Biaxial strain in the (0001) plane required for a specified mean nearest-neighbour distance in Sc2GaInO6 (R3)

Objective: find the biaxial strain in the (0001) plane at which the mean nearest-neighbour distance of Sc2GaInO6 (R3) reaches 1.998 Å, within 0.002 Å. Method: PBEsol calculations in VASP 6.6.1. Calculations can be carried out for -3.6, -2.4, -1.2 and 0 % only, and at no other setting.

The search starts at 0 %, which gives 2.021 Å. Stretching a crystal usually moves its atoms apart. With the value too high, this points to -2.4 % as the next setting. Result: 1.998 Å. The target of 1.998 Å is met within tolerance, and the search stops here.